The share of N replaced by P required for a target lattice parameter a of AlN (rock salt)

At which share of N replaced by P does the lattice parameter a of AlN (rock salt) reach 4.0198 Å, within 0.0500 Å? PET-OMAD-S calculations in UPET 0.3.1 answer this. Calculations are available only at the following settings: 0, 25, 50, 75 and 100 %.

At 100 %, the first run yields 5.0270 Å. A value that is too high at an extreme setting leaves one direction open. The search moves to 75 %, which gives 4.8489 Å. The last step fell short of the target, so the search continues to 50 %, which gives 4.6359 Å. The change was in the right direction but too small. Going on to 25 % gives 4.3715 Å. Still short of the target, the next run goes further, to 0 %, and yields 4.0470 Å. The result meets the target of 4.0198 Å within the tolerance, so no further run is needed. The search took five runs.